Calculations with SevenNet-0 in SevenNet were used to determine the share of Zn replaced by Cd at which MgZn4O5 (Cm) attains a mean nearest-neighbour distance of 1.996 Å, within 0.007 Å. Only the settings 0, 25, 50, 75 and 100 % are accessible in the present set of runs.

At 25 %, the initial calculation yields 2.020 Å. Being too high, the result alone does not indicate the way to go, so we tried 0 % next and obtained 1.998 Å. The result agrees with the target of 1.996 Å within the tolerance, so the search stopped here.